### Density across crystals that contain aluminium: locating a match

The search covers 14 crystals that contain aluminium. Goal: a density of 3.02 g/cm³, within 0.10 g/cm³. Each candidate is run separately with PBE in VASP. Candidates with their known mean atomic mass:

<table>
<tr><th>candidate</th><th>structure</th><th>mean atomic mass (u)</th></tr>
<tr><td>Al2Si</td><td>P4_2/mmc</td><td>27.3</td></tr>
<tr><td>AlIn2As3</td><td>Cmc2_1</td><td>80.2</td></tr>
<tr><td>Al2BAs2</td><td>P-3m1</td><td>42.9</td></tr>
<tr><td>Sc2AlN2</td><td>P6/mmm</td><td>29.0</td></tr>
<tr><td>Li2AlO</td><td>C2/m</td><td>14.2</td></tr>
<tr><td>Al4Co</td><td>R-3c</td><td>33.4</td></tr>
<tr><td>Al3NiSn</td><td>P4/mmm</td><td>51.7</td></tr>
<tr><td>AlGa2</td><td>P6_3/mmc</td><td>55.5</td></tr>
<tr><td>AlO2</td><td>P-6m2</td><td>19.7</td></tr>
<tr><td>AlGa3P4</td><td>Amm2</td><td>45.0</td></tr>
<tr><td>Hf3AlN4</td><td>P4/mmm</td><td>77.3</td></tr>
<tr><td>Al2O3</td><td>Pmm2</td><td>20.4</td></tr>
<tr><td>LaAl4Cl3</td><td>P6/mmm</td><td>44.1</td></tr>
<tr><td>AlSi3</td><td>I4/mmm</td><td>27.8</td></tr>
</table>

Among crystals that contain aluminium, those with a higher mean atomic mass mostly have a higher density, according to earlier results. The choice follows that.

AlGa2 comes first, with a density of 5.10 g/cm³. To bring the value down, the next candidate has a lower mean atomic mass: Al4Co (33.4 u). It returns 3.58 g/cm³. A straight line through the last two results puts the target at a mean atomic mass of about 25.3 u. Closest among those left is Al2Si (27.3 u), which gives 2.25 g/cm³. The last two points suggest, on a straight line, a mean atomic mass of about 30.8 u. With 29.0 u, Sc2AlN2 is the closest remaining choice, giving 2.95 g/cm³. With this result, the crystal sought is identified.